NiSi2 (fluorite): finding the biaxial strain in the (110) plane that gives the wanted density

At which biaxial strain in the (110) plane does the density of NiSi2 (fluorite) reach 5.03 g/cm³, within 0.01 g/cm³? I answered this with LDA calculations in VASP. I have -2.4, -1.6, -0.8 and 0 % to choose from when setting up runs, and nothing in between.

The first run, at 0 %, gives 4.95 g/cm³.

The result so far is too low. Since stretching a crystal usually lowers its density, I moved to -1.6 %, which gives 5.03 g/cm³. That is close enough to 5.03 g/cm³, so I ended the search here.